Calculations with MACE-MPA-0 in MACE locate the biaxial strain in the (001) plane that brings the density of HfTi3Si6Ge2 (P2) to 5.759 g/cm³, within 0.010 g/cm³. Values exist only at -0.75, 0, +0.75 and +1.5 %, with no intermediate settings.

Run one, at 0 %, gives 5.825 g/cm³. The value so far is too high. Since stretching a crystal usually lowers its density, the next run uses +1.5 %, which gives 5.695 g/cm³. A straight line through the last two runs reaches the target at about +0.76 %, and the nearest available setting, +0.75 %, gives 5.759 g/cm³. The target of 5.759 g/cm³ is thus met within the tolerance.